Target lattice parameter a for SiGe (zinc blende): a scan over share of Si replaced by Sn

The target is a lattice parameter a of 5.755 Å for SiGe (zinc blende), with a tolerance of 0.030 Å. The setting varied is the share of Si replaced by Sn. Each run uses LDA in CP2K 2026.2. Calculations could be carried out at 0, 25, 50, 75 and 100 % and at no other settings.

The first run, at 100 %, gives 6.019 Å.

Since the first setting lies at one end of the range, a result that is too high leaves only one side open. The search moves to 75 %. This run gives 5.879 Å.

By a linear estimate, the target lies at roughly 53 %. The run is made at 50 %, the nearest available setting. It returns 5.743 Å.

The result falls within the tolerance. In total, the search took three runs.